Goal: find the biaxial strain in the (0001) plane that gives Te (P3_121) a volume per atom of 32.38 Å³, to within 0.07 Å³. Each run is a PBE+D3(BJ) calculation in Quantum ESPRESSO. The available settings are 0, +1.2, +2.4 and +3.6 %. No other settings can be run.

First run: 0 %, giving 31.90 Å³. Because stretching a crystal usually gives it more volume, a result that is too low calls for a move toward +2.4 %. That run gives 32.82 Å³.

A straight line through the last two points gives about +1.3 %. The nearest available setting is +1.2 %. It yields 32.37 Å³. This is within the tolerance, so the search ends.